This study identifies, by calculation, the biaxial strain in the (010) plane required for the minimum optical phonon frequency of PtMo (Pmma) to equal 57.25 cm⁻¹ within 0.50 cm⁻¹. All runs use SevenNet-l3i5 as implemented in SevenNet 0.13.0. The settings considered here are limited to -2.4, -1.6, -0.8 and 0 %.

The first calculation, at 0 %, gives 48.06 cm⁻¹. Because the first run, performed at the limiting setting, fell short of the target, the search is confined to one side, and -1.6 % is evaluated next, yielding 54.12 cm⁻¹. The last two runs, joined by a straight line, indicate a setting of about -2.43 %. The nearest available choice is -2.4 %, returning 57.37 cm⁻¹. As this matches 57.25 cm⁻¹ within the tolerance, the procedure is complete after three runs.